This search targets a lattice parameter c of 17.3167 Å (within 0.0200 Å) for AlIn5P6 (P-4m2), varying the pressure. All runs use PET-OMAD-S in UPET 0.3.1. Runs can be performed at 0, 1.5, 3 and 6 GPa, but not at any intermediate setting.

Starting at 3 GPa, we obtain 17.1926 Å.

So far the value is too low. We know that pressure usually shortens the lattice parameters, so the search continues with 0 GPa and obtains 17.4339 Å.

A straight line through the last two runs reaches the target at about 1.5 GPa. The nearest available setting, 1.5 GPa, gives 17.3060 Å.

The result falls within the tolerance, and no further runs are needed.

The runs are gathered in the table that follows, in the order they were performed.

<table>
<tr><th>pressure (GPa)</th><th>c (Å)</th></tr>
<tr><td>3</td><td>17.1926</td></tr>
<tr><td>0</td><td>17.4339</td></tr>
<tr><td>1.5</td><td>17.3060</td></tr>
</table>